How we picked a crystal by its minimum direct gap from crystals of space group P3m1

Here the task was to find, among 9 crystals of space group P3m1, a crystal with a minimum direct gap of 0.60 eV (tolerance 0.10 eV). We worked through them one by one with HSEsol calculations in VASP. We did not relax the structures in these runs. That had been done beforehand with r2SCAN.

We already had the mean atomic mass for each candidate, as the table below shows.

| candidate | mean atomic mass (u) |
|---|---|
| Zn2CdSeS2 | 64 |
| ScAl2InN4 | 34 |
| GeSn2Te2Se | 107 |
| Mg4SiGeO8 | 23 |
| Zn2BeSeS2 | 47 |
| HgCdTe2 | 142 |
| Mg6Te2Se3S | 56 |
| Zn3Hg3Se2S4 | 90 |
| Al5GaAs3P3 | 44 |

We relied on a trend from earlier results for crystals of space group P3m1: a higher mean atomic mass mostly came with a smaller minimum direct gap.

The search began with Mg4SiGeO8, at 5.82 eV.

That was too high, so the next crystal had a higher mean atomic mass. It was HgCdTe2, with 142 u, and it gave 0.42 eV.

Since the result was below the target, we moved to a lower mean atomic mass and took GeSn2Te2Se (107 u), which gave 0.60 eV.

That matched the target of 0.60 eV, and the search ended after three runs.